# Selecting from crystals of space group P4_2/mnm by refractive index

Here the search runs over 10 crystals of space group P4_2/mnm, seeking a refractive index of 2.181 within 0.040. We compute one candidate at a time, with PBEsol in VASP 6.6.1.

The minimum direct gap of each candidate is known from earlier calculations and is listed below.

| candidate | minimum direct gap (eV) |
|---|---|
| Li2PtF6 | 2.5 |
| ZnSe | 1.4 |
| TiO2 | 1.8 |
| BeO | 7.1 |
| MgTe | 2.3 |
| MgO | 3.4 |
| MgF2 | 6.9 |
| ZrO2 | 3.6 |
| BaO | 1.8 |
| Ta2ZnO6 | 2.8 |

In earlier results for crystals of space group P4_2/mnm, candidates with a larger minimum direct gap have mostly had a lower refractive index, which points the search in a useful direction. We start with Ta2ZnO6, whose refractive index comes out as 2.386. Too high. The next candidate, ZrO2, has a larger minimum direct gap (3.6 eV) and gives 2.269. The value exceeds the target, so we turn to a crystal with a larger minimum direct gap. For MgF2, at 6.9 eV, the result is 1.414. There is no match, then. According to both the search rule and the results in hand, the crystal we want ought to have a minimum direct gap somewhere between 3.6 eV and 6.9 eV. None of the untried candidates lies between those values. Of everything computed, ZrO2 came closest, at 2.269.